Which shear strain between [001] and [010] brings the mean nearest-neighbour distance of TiVGe2 (Pmm2) to a set value?

We look for the shear strain between [001] and [010] that brings the mean nearest-neighbour distance of TiVGe2 (Pmm2) to 2.6536 Å, with a tolerance of 0.0010 Å. Each run uses PBE in GPAW. Only the settings 0, +0.75, +1.5 and +2.25 % are available for runs.

The first run, at 0 %, gives 2.6618 Å. The first value is too high, and the setting behind it already lies at the edge of the range. The remaining candidates all lie on one side, and +1.5 % comes next. It yields 2.6442 Å. A linear estimate from the last two runs points to about +0.70 %. You take the closest setting, +0.75 %, and get 2.6529 Å. The value is within the tolerance, and the search ends after three runs.